Goal: the share of Nb replaced by Zn that brings the density of states near the Fermi level of NbN (WC type) to 0.408 states/eV per atom, within 0.007 states/eV per atom. Each run is a calculation with r2SCAN in the unnamed plane-wave code. For reference, the settings that can be run are 0, 5.56, 12.5 and 25 %. Values in between cannot be computed directly.

The run at 25 % comes out at 0.430 states/eV per atom. The starting point was the extreme setting, and the value it produced was too high. Because no setting lies further out, the remaining candidates are all on one side. Running 5.56 % gives 0.216 states/eV per atom.

The target lies between the results at 5.56 % and 25 %, so the next run is at 12.5 %, between them. It gives 0.395 states/eV per atom. Result: no suitable setting. 12.5 % and 25 % are adjacent, and the target of 0.408 states/eV per atom falls between their values, though neither is within the tolerance. Of the two, 12.5 % is closer, giving 0.395 states/eV per atom. Linear interpolation suggests the target would be met at about 17.1 %.